The question here is at which pressure the density of ZnS (zinc blende) reaches 4.352 g/cm³, within 0.010 g/cm³. We'll answer it with r2SCAN calculations in GPAW. Keep in mind that the choices are 0, 2, 4 and 6 GPa. We can't do a run at any other setting.

We start at 0 GPa and get 4.160 g/cm³. So far the result is too low. The physics helps here: pressure raises the density. Following that, we pick 4 GPa, which comes out at 4.353 g/cm³. This is close enough to 4.352 g/cm³, within the tolerance, so the search is done after two runs.